### Screening crystals of space group Pnma for a chosen formation energy

Among 10 crystals of space group Pnma, one with a formation energy of -2.171 eV/atom is sought. The tolerance is 0.100 eV/atom. Candidates are calculated one after another with PBE+U in VASP.

For each candidate, the volume per atom is already known from previous calculations. The table collects these values.

| candidate | volume per atom (Å³) |
|---|---|
| NaVMnO4 | 13.0 |
| Eu2TbOs | 30.9 |
| EuSiAs | 26.5 |
| GdFeO3 | 11.8 |
| GdWBC | 14.5 |
| VAgF5 | 16.2 |
| SmMnO3 | 12.2 |
| GdMgAl2 | 22.0 |
| VMnAgO4 | 13.1 |
| Gd2VB2 | 19.1 |

For crystals of space group Pnma, earlier results link volume per atom and formation energy. A higher value of one mostly comes with a higher value of the other. The choice of candidates follows this. Gd2VB2 is calculated first. It gives 0.157 eV/atom. Too high a value calls for a smaller volume per atom. The next candidate is GdFeO3, at 11.8 Å³. The result is -2.832 eV/atom. By a straight line through the last two points, the target lies near a volume per atom of 13.4 Å³. Of the candidates left, VMnAgO4 is closest, with 13.1 Å³. It yields -1.885 eV/atom. The last two results define a straight line. It reaches the target at a volume per atom of about 12.7 Å³. NaVMnO4 is nearest among those left, at 13.0 Å³, and it gives -2.314 eV/atom. This search found no crystal that meets the target of -2.171 eV/atom. After four runs, the expected volume per atom lies between 13.0 Å³ and 13.1 Å³. None of the candidates not yet tried has a value there. The closest result came from NaVMnO4, at -2.314 eV/atom.